### Which of the crystals with the spinel structure that contain selenium reaches a given shear modulus

To find a crystal with a shear modulus of 13 GPa, within 1 GPa, candidates from a set of 9 crystals with the spinel structure that contain selenium are calculated one by one. The calculations use MACE-MPA-0 in MACE.

The table below lists the mean nearest-neighbour distance of each candidate, taken from earlier calculations.

```
candidate  mean nearest-neighbour distance (Å)
CaFe2Se4                                2.5068
CaMn2Se4                                2.6406
ZnCo2Se4                                2.4176
CaY2Se4                                 2.8502
CaNi2Se4                                2.5275
MgCr2Se4                                2.5627
LiTi2Se4                                2.5095
Zr2AuSe4                                2.6188
ZnFe2Se4                                2.4189
```

Within crystals with the spinel structure that contain selenium, previous results show an opposite trend between the two properties: as the mean nearest-neighbour distance increases, the shear modulus mostly decreases. The next candidate is chosen with this in mind.

The first candidate is ZnFe2Se4, and its shear modulus comes out as 30 GPa. The last result is too high, so a crystal with a larger mean nearest-neighbour distance is next: CaMn2Se4, whose mean nearest-neighbour distance is 2.6406 Å. It gives 6 GPa. A linear estimate from the last two results places the target near a mean nearest-neighbour distance of 2.5759 Å. The closest remaining candidate is MgCr2Se4, at 2.5627 Å. It gives 19 GPa. Drawing a straight line through the last two points gives a mean nearest-neighbour distance of roughly 2.5987 Å for the target, and the nearest remaining candidate, Zr2AuSe4 (2.6188 Å), yields 14 GPa. It matches the target of 13 GPa, so the search ends here.